### Which strain along [1-100] under uniaxial stress puts the mean nearest-neighbour distance of Li2TaNbO6 (R-3) where I want it

Target for Li2TaNbO6 (R-3): a mean nearest-neighbour distance of 1.9849 Å, within 0.0005 Å. I change the strain along [1-100] under uniaxial stress and calculate each setting with PBEsol in VASP. My runs have to be done at one of -2, -1, 0, +1 and +2 %.

Starting at -2 %, I get 1.9659 Å. So far the result is too low. I know that stretching a crystal usually moves its atoms apart, so the next setting to try was 0 %. It gave 1.9822 Å. Still short of the target after a step the right way. I tried +2 %, further on: 1.9851 Å. Good enough: the result is within tolerance, and I made three runs in total.